For BiSbTe3 (R-3m), the aim is to find the share of Te replaced by Se at which the lattice parameter a comes to 7.116 Å, within 0.010 Å, using PBE+D3(BJ) calculations in VASP. Only the settings 0, 8.3, 58.3, 91.7 and 100 % were available for the runs.

At 0 %, the first run yields 7.498 Å. A value that is too high at an end of the range leaves just one direction to go. So the search moves to 58.3 %. This run gives 7.250 Å.

A straight line through the last two runs reaches the target at about 89.8 %. The nearest available setting is 91.7 %, and it gives 7.111 Å. Here the tolerance is met, and the search stops after three runs in total.